The shear strain between [001] and [010] is to be found at which Co3Ir4Ru (P2) has a mean nearest-neighbour distance of 2.601 Å, within 0.002 Å. Calculations are done with PET-OMat-S in UPET. The available settings are limited to 0, +2.25, +4.5 and +6.75 %.

At 0 %, the first result is 2.623 Å.

An extreme setting was used first and produced a result above the target. Only one side of the range is left to search. +4.5 % gave 2.601 Å. This result lies within the tolerance, so no further runs are needed. Total: two runs.